### Thickness of a film with (101) faces required for a given ionisation energy of TiO2 (I4_1/amd)

At which thickness of a film with (101) faces does TiO2 (I4_1/amd) attain an ionisation energy of 7.757 eV, within 0.020 eV? The question was addressed by a series of r2SCAN+D3(BJ)-ATM calculations in the unnamed plane-wave code. No settings other than 3.5, 7, 10.5 and 14 Å are accessible in the calculations.

The search was started at 7 Å, where a value of 7.976 eV was obtained. The value exceeds the target, and with a single point the direction of change is unknown. A second calculation at 10.5 Å gave 7.820 eV.

Since the target was approached but not reached, the setting was taken further to 14 Å, where 7.747 eV was obtained. The target of 7.757 eV is thereby met within the tolerance, and the search was stopped.